The isotropic strain at which the shortest interatomic distance of TiB2 (P6/mmm) reaches 1.83 Å, within 0.01 Å, was determined from PBE calculations performed with the unnamed plane-wave code. No runs are possible at settings other than -1.52, 0, +3.48 and +4.57 %.

The first calculation, performed at 0 %, yielded 1.75 Å. The value obtained so far was too low. Since stretching the lattice lengthens the bonds, the search moved to +3.48 %, which gave 1.81 Å. A linear estimate from the previous two runs suggests +4.6 %. Accordingly, +4.57 % was chosen as the nearest available setting, yielding 1.83 Å. This result agrees with the target within the tolerance, so that no further runs were required.

All runs described above are listed in the following table in the order in which they were performed.

```
strain (%)  shortest distance (Å)
0                            1.75
3.48                         1.81
4.57                         1.83
```